**Looking for the right density among crystals of space group Pm-3m that contain nitrogen**

The search is for one of 12 crystals of space group Pm-3m that contain nitrogen with a density of 15.4 g/cm³, give or take 0.3 g/cm³. Each candidate is calculated in turn with PBE in VASP. What we already know is the mean atomic mass of each crystal:

| candidate | mean atomic mass (u) |
|---|---|
| Ta3N3O | 86 |
| Mg3PtN | 56 |
| Ta4N3 | 109 |
| V3AlN4 | 29 |
| Li3GeN | 21 |
| C3BrN | 26 |
| Zr3PN3 | 50 |
| Ge3BiN | 88 |
| Co3SbN | 63 |
| Zn3AsN | 57 |
| Ta3BN3 | 85 |
| Ge3AsN | 61 |

Earlier results for crystals of space group Pm-3m that contain nitrogen offer a useful guide: those with a higher mean atomic mass mostly have a higher density as well.

The search begins with Co3SbN, giving 4.8 g/cm³. The value lies below the target. A crystal with a higher mean atomic mass should help, so Ge3BiN (88 u) is next, giving 7.6 g/cm³. That is too low, so the next pick has a higher mean atomic mass: Ta4N3, at 109 u. It gives 15.2 g/cm³. With this result, the search is over: this is the crystal we wanted, found after three runs.